For CdZnS2 (P3m1), the thickness of a film with (11-20) faces is sought at which the band gap comes to 2.32 eV (within 0.04 eV). Calculations with revPBE in GPAW 26.7.0 were used for this. Prior to these calculations, the geometries were relaxed using another method, PBEsol. Only a fixed set of settings can be used for the runs, namely 3.9, 5.9, 7.9 and 9.8 Å.

The initial run was done at 5.9 Å and yields 2.43 eV.

Too high a value is obtained. To find the direction, a further run was made at 7.9 Å, with a result of 2.30 eV.

This falls within the tolerance, so the search is complete after two runs.